The aim is to find the biaxial strain in the (010) plane at which CdSnO3 (C2/m) has a volume per atom of 14.34 Å³, to within 0.03 Å³. Each trial setting is calculated with SevenNet-l3i5 using SevenNet. Runs are available at -1, 0, +1 and +2 % and at no other settings.

The first run, at +2 %, gives 14.93 Å³.

The value obtained so far is too high. Since stretching a crystal usually gives it more volume, the next run uses +1 %, which gives 14.73 Å³.

A straight line through the last two runs reaches the target at about -1.0 %. The nearest available setting is -1 %, which gives 14.34 Å³.

The result is close enough to the target of 14.34 Å³, and no further runs are needed.